### Formation energy search among crystals that contain magnesium

Candidates: 11 crystals that contain magnesium. Target formation energy -2.5313 eV/atom ± 0.0800 eV/atom. One calculation per candidate, PBE, ABINIT 10.8.3. Mean atomic mass of each candidate, already known:

| candidate | structure | mean atomic mass (u) |
|---|---|---|
| Mg4SiGeO8 | P3m1 | 23 |
| MgVO3 | cubic perovskite | 25 |
| Mg2AsF | R3m | 36 |
| MgHgTeSe | Pmm2 | 108 |
| SrMgTaAlO6 | F-43m | 42 |
| Y2MgAg2Sn | P3m1 | 89 |
| MgZnPbN2 | P2/c | 65 |
| Mg3SbAs | C2/m | 54 |
| MgZnCdO3 | Imm2 | 42 |
| MgZn4S5 | I-4m2 | 45 |
| MgZn3O4 | Pm-3m | 36 |

For crystals that contain magnesium, earlier results give a trend: where the mean atomic mass is higher, the formation energy is mostly higher. The choice of candidates follows this.

First candidate: MgHgTeSe. Formation energy: -0.6005 eV/atom. Above target, so lower mean atomic mass next: Mg3SbAs, mean atomic mass 54 u, gives -0.4745 eV/atom. Mg3SbAs moved the result away from the target, against the rule of thumb. Mean atomic mass does not decide alone. Search continues. Because the result is too high, Mg4SiGeO8 is calculated next. Its mean atomic mass of 23 u is lower, and it yields -2.4953 eV/atom. Accepted as the crystal looked for. Total: three runs.